Which of 12 crystals that contain tellurium has a formation energy of -1.9388 eV/atom, within 0.0700 eV/atom? The formation energy is calculated for one candidate at a time with r2SCAN in the unnamed plane-wave code. Already available for all candidates is the mean atomic mass, listed here.

| candidate | structure | mean atomic mass (u) |
|---|---|---|
| Zn5Cd2Te7 | R3m | 103.21 |
| MgTe | zinc blende | 75.95 |
| Ag2GeTe3 | Cmc2_1 | 111.86 |
| Hg4Te2SeS | P3m1 | 146.07 |
| GaCuTeSe | P4/mmm | 84.96 |
| MgZnTe2 | I-42d | 86.22 |
| AlGa2Cd3Sb3Te3 | Cm | 104.31 |
| NaSc2AgTe2Se2 | P4/mmm | 79.24 |
| NaSrLaTeO6 | F-43m | 47.31 |
| Li3TlTe3 | Pm-3m | 86.86 |
| Sr2NiTeO6 | Immm | 45.75 |
| In2Cu2TeSeS2 | P1 | 78.43 |

Guiding the choice is a trend seen in earlier results for crystals that contain tellurium: a higher mean atomic mass mostly goes with a higher formation energy.

Starting with AlGa2Cd3Sb3Te3, the calculation gives -0.3698 eV/atom.

Since the result is too high, the next candidate has a lower mean atomic mass. Sr2NiTeO6, with 45.75 u, gives -1.9222 eV/atom.

This is the crystal that was looked for, and the search ends here.